The question here is which of 13 crystals that contain niobium has a formation energy of -1.476 eV/atom, within 0.100 eV/atom. The formation energy is calculated with r2SCAN in the unnamed code, for one candidate at a time.

For each of the candidates, the mean nearest-neighbour distance has been determined in previous calculations. The values are as follows.

| candidate | mean nearest-neighbour distance (Å) |
|---|---|
| NbVSe4 (P2_1/c) | 2.5347 |
| TiNbAl4 (Amm2) | 2.7135 |
| Ba2NbInO6 (P4/mmm) | 2.1835 |
| NbRe3Te4S4 (R3m) | 2.4974 |
| TaNbP2 (Imm2) | 2.5327 |
| Nb2O5 (Pbam) | 1.8469 |
| NbMoN (P3m1) | 2.1313 |
| NbCoMo (Ima2) | 2.5189 |
| NaLiNb2O6 (C2/c) | 1.9563 |
| Nb3In (P4/mmm) | 2.8729 |
| NbSn2BiO6 (Amm2) | 2.0282 |
| NbW4 (R-3m) | 2.7502 |
| Sc2TaNbO8 (P2) | 1.9473 |

Among crystals that contain niobium, a larger mean nearest-neighbour distance has mostly gone together with a higher formation energy in earlier results. The search makes use of this tendency. For the first candidate, NbMoN, the formation energy is found to be -0.514 eV/atom. Since the result exceeds the target, we turn to a smaller mean nearest-neighbour distance and take Nb2O5, with 1.8469 Å, which gives -2.797 eV/atom. A linear estimate through the last two points gives a mean nearest-neighbour distance of about 2.0115 Å for the target. The remaining candidate closest to this is NbSn2BiO6, with 2.0282 Å, and the calculation gives -1.747 eV/atom. With the value of -1.747 eV/atom for NbSn2BiO6 as the nearest result, the search has reached its end. What has been computed so far, read together with the rule that shaped the search, requires a mean nearest-neighbour distance between 2.0282 Å and 2.1313 Å. Among the candidates still untried, none has a mean nearest-neighbour distance in that range.